I searched for the share of W replaced by La at which the lattice parameter a of WN (WC type) comes to 2.9213 Å, with a tolerance of 0.0080 Å, running PBEsol in the unnamed plane-wave code. My runs are limited to 0, 5.56, 12.5 and 25 %, with nothing in between.

At 5.56 % the first calculation gives 2.8703 Å. That is too low, and one run doesn't tell me which way to go, so I made a second run at 0 %. It gives 2.8434 Å. A straight line through the last two runs reaches the target at about 16.1 %. The nearest setting I can use is 12.5 %, which gives 2.9214 Å. This is close enough to 2.9213 Å, so no further runs were needed.